This section looks for the biaxial strain in the (111) plane that gives Ge (diamond) an in-plane stress of −1.601 GPa, within 0.300 GPa. All runs use PBE in GPAW 26.7.0. Calculations are available only at -2, -1, +1 and +2 %.

The starting point is +2 %. There the value is 2.500 GPa. A result that is too high calls for a change of setting. The change is chosen because more stretching needs more tensile stress. −1 % is taken next. It yields −1.519 GPa. The target of −1.601 GPa is reached within the tolerance. The search ends after two runs.